Goal: find one of 12 crystals of space group P-6m2 with a density of 6.66 g/cm³, within 0.40 g/cm³. Candidates are calculated one by one with r2SCAN in the unnamed code.

The table lists the mean atomic mass of each candidate. These values are already known.

```
candidate  mean atomic mass (u)
Ti4InSnC2                 56.13
CaLiPb                    84.74
HfNb5N6                   60.59
TiSiO4                    23.32
TaW2N3                    98.44
Ni2SeS                    57.10
W2SiGe                   117.10
ScIn3C3                   60.78
Mo2AsP                    74.45
MgBe3                     12.84
InAg2Au                  131.88
K3Li3Bi2                  69.51
```

For crystals of space group P-6m2, earlier results link the two properties. Those with a higher mean atomic mass mostly have a higher density. The next candidate is chosen on this basis. The first candidate is HfNb5N6. Its density comes out as 9.32 g/cm³. This is too high. So a crystal with a lower mean atomic mass is next: TiSiO4, with 23.32 u. It gives 1.90 g/cm³. The last two results give a linear estimate: a mean atomic mass of about 47.23 u. Of the candidates left, Ti4InSnC2 is closest, at 56.13 u. It gives 6.24 g/cm³. The result is below the target. Next is Ni2SeS, whose mean atomic mass is higher, at 57.10 u. It gives 6.67 g/cm³. The search is complete. This is the crystal it was looking for.